Here's the question. At what biaxial strain in the (0001) plane does the Fermi velocity of NbSbBr (P3m1) reach 4.0 ×10⁵ m/s, within 0.1 ×10⁵ m/s? We answer it with r2SCAN+rVV10 calculations in VASP. Before these runs, the structures had already been relaxed, using PBE+D3(BJ). We can't pick any setting we like. We can run at -1, -0.5, 0, +0.5 and +1 %, and only there.

Let's begin at 0 %. We get 3.8 ×10⁵ m/s.
That's too low. One run doesn't tell us which way to go. So we try -0.5 % next. It gives 4.0 ×10⁵ m/s.
Close enough to 4.0 ×10⁵ m/s. We can stop.